The question was which of 8 crystals of the CsCl type had an elastic constant C11 of 376 GPa, within 4 GPa. We calculated the elastic constant C11 one candidate at a time, with PET-OMAD-S in UPET.

The volume per atom of every candidate was already known from earlier calculations. Here they are.

| candidate | volume per atom (Å³) |
|---|---|
| SrCa | 45.47 |
| CsAu | 35.97 |
| CdPd | 16.55 |
| RuGe | 13.46 |
| MgTl | 23.53 |
| LaMg | 30.04 |
| SrMg | 35.08 |
| YHg | 24.59 |

Among crystals of the CsCl type, a larger volume per atom had mostly gone with a lower elastic constant C11 in earlier results. We used this to choose.

1. We started with SrCa. It gave 18 GPa.
2. This was too low. We picked RuGe, with a smaller volume per atom of 13.46 Å³. The result was 378 GPa.

That result lay within the tolerance. This was the crystal looked for, found after two runs.